Which of these 12 crystals that contain tin reaches a bulk modulus of 142 GPa, within 5 GPa? Candidates are calculated singly with PET-OMat-S in UPET 0.3.1.

From earlier calculations, the candidates have the following values of volume per atom.

<table>
<tr><th>candidate</th><th>volume per atom (Å³)</th></tr>
<tr><td>Ni4CuAgSnSb (I-4m2)</td><td>14.074</td></tr>
<tr><td>In4Au3Sn2 (P-3m1)</td><td>25.219</td></tr>
<tr><td>Si4Ge3SnC8 (R3m)</td><td>11.830</td></tr>
<tr><td>Y2MgSnS6 (P-6m2)</td><td>24.666</td></tr>
<tr><td>Si2Ge3Sn (I-4m2)</td><td>24.382</td></tr>
<tr><td>Co4GeSn (Pmc2_1)</td><td>12.713</td></tr>
<tr><td>Ag12Sn3Sb (Pmm2)</td><td>19.553</td></tr>
<tr><td>Al6Sn (C2/m)</td><td>18.598</td></tr>
<tr><td>ZrWSn2Se4S4 (C2/m)</td><td>26.065</td></tr>
<tr><td>Ni4CuAgSn2 (Pm)</td><td>14.112</td></tr>
<tr><td>Mg4HfSi2SnN8 (P1)</td><td>12.506</td></tr>
<tr><td>CaCoNiSn2 (I-4m2)</td><td>20.658</td></tr>
</table>

Guide: in earlier results for crystals that contain tin, the bulk modulus is mostly lower where the volume per atom is larger. Candidate 1 is Co4GeSn, which gives 164 GPa. This is too high, so a crystal with a larger volume per atom comes next: Ni4CuAgSn2, with a volume per atom of 14.112 Å³. It gives 139 GPa. This is the one looked for. It agrees with 142 GPa within the tolerance.